# Finding the biaxial strain in the (001) plane that gives Re3S4Cl (P-1) a chosen strain normal to the plane

We seek the biaxial strain in the (001) plane at which Re3S4Cl (P-1) has a strain normal to the plane of -1.34 %, to within 0.30 %, and we use PBE+D3(BJ) in VASP 6.6.1 to find it. We can run the calculation only at -3, -1.5, +1.5 and +3 %.

The search opens with a run at +3 %. It yields -2.55 %. So far the value is too low. Given that a crystal that is stretched in a plane usually gets thinner across it, the search turns to +1.5 %, where the calculation yields -1.25 %. The value falls within the tolerance, which concludes the search. The runs, interpolated, give -1.34 % exactly at about +1.60 %.